Dependence of the density of LiZnAs (half-Heusler) on strain along [110] under uniaxial stress

A series of r2SCAN calculations with VASP 6.6.1 was used to identify the strain along [110] under uniaxial stress at which the density of LiZnAs (half-Heusler) comes to 4.69 g/cm³, within 0.01 g/cm³. Calculations are available only at the following settings: -2, -1, 0, +1 and +2 %.

An initial calculation at 0 % yields 4.75 g/cm³.

Because stretching a crystal usually lowers its density, a value that is too high indicates on which side the target lies. The next run was therefore made at +2 % and yielded 4.69 g/cm³.

This lies within the tolerance of the target value, and the search therefore stops here.